The question considered here is the biaxial strain in the (010) plane at which TaReMo2S8 (Pmm2) attains a volume per atom of 18.1 Å³, with a tolerance of 0.1 Å³. Calculations with r2SCAN+D3(BJ), carried out in VASP 6.6.1, are used to answer it. Calculations are available only at -1.5, -1, -0.5 and 0 %.

The first run, at -1.5 %, gives 17.6 Å³.

So far the result is too low. It is known that stretching a crystal usually gives it more volume. The search therefore moves to -0.5 %, and the result there is 17.9 Å³.

A straight line through the last two runs reaches the target at about +0.17 %. The nearest available setting lies at 0 %, where the result is 18.1 Å³.

With this result inside the tolerance, the search is complete after three runs.